Search among crystals of space group P-3m1 for a target maximum zone-centre phonon frequency without LO shift

From 12 crystals of space group P-3m1, a crystal with a maximum zone-centre phonon frequency without LO shift of 490 cm⁻¹, within 20 cm⁻¹, is to be found. Candidates are calculated singly with PBEsol in Quantum ESPRESSO. For each candidate, the bulk modulus from previous calculations is shown in the table below.

| candidate | bulk modulus (GPa) |
|---|---|
| BaCa2S3 | 55.2 |
| Al3NiCu2 | 148.8 |
| SrAg2Se2 | 57.0 |
| Zr2HfCN2 | 257.9 |
| CaCd2As2 | 56.0 |
| CaMg2N2 | 107.0 |
| CaBe2N2 | 165.2 |
| Sc2InN3 | 201.8 |
| KTlI2 | 15.2 |
| CaCd2P2 | 63.4 |
| SrZn2N2 | 124.0 |
| CaCd2Sb2 | 45.7 |

Among crystals of space group P-3m1, a higher bulk modulus has mostly been found together with a higher maximum zone-centre phonon frequency without LO shift in earlier calculations, and the search is guided accordingly.

The first candidate is Sc2InN3, with a maximum zone-centre phonon frequency without LO shift of 617 cm⁻¹. The result is too high. CaBe2N2, whose bulk modulus is lower at 165.2 GPa, follows and gives 810 cm⁻¹. Contrary to the rule of thumb, CaBe2N2 lies further from the target, which shows that the bulk modulus alone does not decide. The search goes on. Since the value is too high, SrAg2Se2 is calculated next for its lower bulk modulus of 57.0 GPa. The result is 166 cm⁻¹. The linear estimate based on the last two results is a bulk modulus of 111.4 GPa. CaMg2N2, with 107.0 GPa, is the closest candidate left, and 494 cm⁻¹ is obtained. This crystal is therefore the one that was sought, and the search ends.